We seek, among 12 crystals of space group P2_1/m, a crystal whose mean nearest-neighbour distance is 2.471 Å, to within 0.030 Å. Candidates are calculated one after another with r2SCAN in VASP. For each candidate, the mean atomic mass is known in advance, as listed below.

| candidate | mean atomic mass (u) |
|---|---|
| TaNb3N4 | 64.5 |
| ZrSi2N4 | 29.1 |
| CoNiB2 | 34.8 |
| TiTaSi2 | 71.2 |
| LaCN2Cl | 42.9 |
| KLaSiS4 | 47.8 |
| Si5Ge | 35.5 |
| PdPtSi2 | 89.4 |
| Na3MnPCO7 | 21.5 |
| YGa2N3 | 45.1 |
| YInN2 | 57.9 |
| TiPd | 77.1 |

Earlier results for crystals of space group P2_1/m show that those with a higher mean atomic mass mostly have a larger mean nearest-neighbour distance. This trend guides the choice of the next candidate.

For Si5Ge, the first candidate, the calculation yields 2.358 Å. Too low a result points to a crystal with a higher mean atomic mass. The choice is YGa2N3, with 45.1 u. It yields 1.983 Å. The result for YGa2N3 moved away from the target, against the rule of thumb. The mean atomic mass is evidently not all that counts. The search continues. The next candidate, TiPd, has a higher mean atomic mass of 77.1 u, since the last result was too low. It gives 2.693 Å. Through the two latest results we draw a straight line, which meets the target near a mean atomic mass of 67.1 u. We take TaNb3N4, with 64.5 u, and obtain 2.137 Å. The last two results define a straight line. It reaches the target at a mean atomic mass of roughly 72.1 u, so TiTaSi2, at 71.2 u, is next. Its value is 2.481 Å. This lies within the tolerance. This crystal is the one that was sought.